# Target maximum atomic spin moment within crystals of space group P6/mmm that contain germanium

Target: a maximum atomic spin moment of 0.807 μB within 0.050 μB, among 9 crystals of space group P6/mmm that contain germanium. Each candidate is calculated in turn with PBEsol in the unnamed plane-wave code.

The mean nearest-neighbour distance of the candidates, from earlier calculations:

| candidate | mean nearest-neighbour distance (Å) |
|---|---|
| Mn3ZnGe2 | 2.4585 |
| Mn3CdGe2 | 2.4880 |
| Mn3Ge2Pb | 2.5027 |
| MnCoGe2 | 2.4201 |
| HfFe6Ge6 | 2.4710 |
| GaCo3Ge2 | 2.3903 |
| Mn3Ge2Sn | 2.4933 |
| MnIrGe2 | 2.5032 |
| VCo6Ge6 | 2.4033 |

Among crystals of space group P6/mmm that contain germanium, those with a larger mean nearest-neighbour distance have mostly had a larger maximum atomic spin moment in earlier results, which guides the search.

For HfFe6Ge6, the first candidate, maximum atomic spin moment is 1.324 μB. The value is above the target, so the next candidate has a smaller mean nearest-neighbour distance. This is Mn3ZnGe2 (2.4585 Å), which gives 1.541 μB. The result for Mn3ZnGe2 runs against the rule of thumb, showing that more than mean nearest-neighbour distance matters. The search continues. A smaller mean nearest-neighbour distance is sought next because the value is too high, and VCo6Ge6, with a mean nearest-neighbour distance of 2.4033 Å, gives 0.789 μB. This crystal is the one looked for, and the search ends here.